# Matching a set maximum zone-centre phonon frequency without LO shift within crystals of two elements

The target is a maximum zone-centre phonon frequency without LO shift of 275.9 cm⁻¹, with a tolerance of 20.0 cm⁻¹, among 13 crystals of two elements. Each candidate is calculated in turn with RPBE+D3 in VASP.

From earlier calculations, the candidates have the following values of the mean nearest-neighbour distance.

```
candidate     structure  mean nearest-neighbour distance (Å)
AlN            wurtzite                                1.894
AlAs           wurtzite                                2.467
CdS            wurtzite                                2.551
GaAs        zinc blende                                2.477
LiI           NiAs type                                3.005
LiBr          NiAs type                                2.759
Li2Te      antifluorite                                2.790
CdSe           wurtzite                                2.667
GaP         zinc blende                                2.374
GaN         zinc blende                                1.964
AlP            wurtzite                                2.371
SiC              P6_3mc                                1.890
CdCl2              R-3m                                2.687
```

Within crystals of two elements, earlier results point to a lower maximum zone-centre phonon frequency without LO shift for those with a larger mean nearest-neighbour distance, in most cases. This serves as a guide in the search.

First in line is GaN, with a maximum zone-centre phonon frequency without LO shift of 519.6 cm⁻¹. With the result too high, GaP follows, having a larger mean nearest-neighbour distance of 2.374 Å. It gives 347.8 cm⁻¹. A straight line through the last two results puts the target at a mean nearest-neighbour distance of about 2.546 Å. Of the remaining candidates, CdS comes nearest (2.551 Å), and it gives 283.9 cm⁻¹. The search ends here, since this crystal meets the target of 275.9 cm⁻¹.